# Which biaxial strain in the (001) plane brings Sb4Te3Se3 (C2/m) to the desired volume per atom

The task was to determine the biaxial strain in the (001) plane that brings the volume per atom of Sb4Te3Se3 (C2/m) to 29.79 Å³ within 0.04 Å³. I used PBEsol in VASP for this. Only the settings -2, -1, 0, +1 and +2 % can be run, and no values in between.

The first run, at +1 %, gave 29.66 Å³. With the result too low, I relied on the fact that stretching a crystal usually gives it more volume. That points towards +2 %, which gave 29.88 Å³. Neither +1 % nor +2 % gives a result within the tolerance, although these two settings are neighbours and their results lie on either side of 29.79 Å³. Of the two, +2 % comes closest with 29.88 Å³. Interpolating linearly between them would put 29.79 Å³ at about +1.6 %.